At which share of Se replaced by S does the mean nearest-neighbour distance of MgSe (wurtzite) reach 2.483 Å? A deviation of 0.002 Å is allowed. The runs use PBEsol in VASP 6.6.1. The settings at which a calculation may be performed are restricted to 0, 33.3, 50, 83.3 and 100 %.

The first result is 2.455 Å. It comes from the run at 83.3 %. The value is below the target. The direction is not yet known. A second run at 100 % gives 2.444 Å.

A straight line through the last two runs reaches the target at about 41 %. The nearest available setting is 33.3 %. It gives 2.488 Å. One result is above the target, the other below. They come from 33.3 % and 83.3 %. The next run is at 50 %, and it yields 2.477 Å. Result: no setting fits. The neighbours 33.3 % and 50 % straddle the target of 2.483 Å. Both miss it by more than the tolerance. The closer value is 2.488 Å, for 33.3 %. A straight line between the two results reaches the target at about 41 %.